To find the strain along [100] under uniaxial stress giving ZrTiNbN3 (Imm2) a volume per atom of 10.75 Å³ (tolerance 0.01 Å³), a series of PBE calculations was run in Quantum ESPRESSO. Runs are limited to -2.25, -1.5, -0.75 and 0 %.

At 0 %, the calculated value is 10.87 Å³. So far the value is too high. It is known that stretching a crystal usually gives it more volume. The next setting is therefore -0.75 %, which gives 10.83 Å³. A straight line through the last two runs reaches the target at about -2.25 %. The nearest available setting is -2.25 %, which gives 10.75 Å³. The result is within the tolerance, so no further runs are needed. Total: three runs.

The table below gives the complete sequence of runs.

\begin{tabular}{lr}
\hline
strain (\%) & volume per atom (Å³) \\
\hline
0 & 10.87 \\
-0.75 & 10.83 \\
-2.25 & 10.75 \\
\hline
\end{tabular}